We wish to determine the thickness of a film with (11-20) faces that brings the surface energy of ZnCdO2 (R3m) to 0.81 J/m², to within 0.01 J/m². The calculations are made in Quantum ESPRESSO with PBEsol. The available settings are limited to 5, 6.7, 8.4 and 10.1 Å, and the answer must be sought among these.

At 6.7 Å, the calculated value is 0.75 J/m².

This is too low. Since a single run does not tell us in which direction to go, we make a second run at 8.4 Å, which gives 0.74 J/m².

That step moved away from the target. The next run is therefore on the other side, at 5 Å, and gives 0.81 J/m².

With this result the target is met within the tolerance. In total the search required three runs.